Finding a crystal with the wanted Fermi velocity among crystals of space group R3m that contain carbon

This page records a search among 10 crystals of space group R3m that contain carbon for a Fermi velocity of 3.484 ×10⁵ m/s (tolerance 0.040 ×10⁵ m/s). Calculations were done one by one with LDA in SIESTA 5.4.2. All structures come from an earlier relaxation with r2SCAN. For each candidate the mean atomic mass is already known and given here.

```
candidate  mean atomic mass (u)
TiWSiC                    67.95
WSiC2                     58.99
HfWSiC                   100.61
NbWSiC                    79.21
VSiC2                     25.76
NbMoSiC                   57.24
TiMoCN                    42.46
TaWSiC                   101.22
MoSiC2                    37.01
NbSiC2                    36.25
```

The choice follows a trend seen earlier among crystals of space group R3m that contain carbon, where a higher mean atomic mass mostly goes with a higher Fermi velocity. First candidate: TaWSiC, with 4.172 ×10⁵ m/s. Above the target, so I went to a lower mean atomic mass. NbWSiC (79.21 u) gives 3.855 ×10⁵ m/s. The linear estimate from the last two points gives a mean atomic mass of about 53.45 u. Of the remaining crystals, NbMoSiC comes closest at 57.24 u, with 3.464 ×10⁵ m/s. This crystal is the match, and the search is finished after three runs.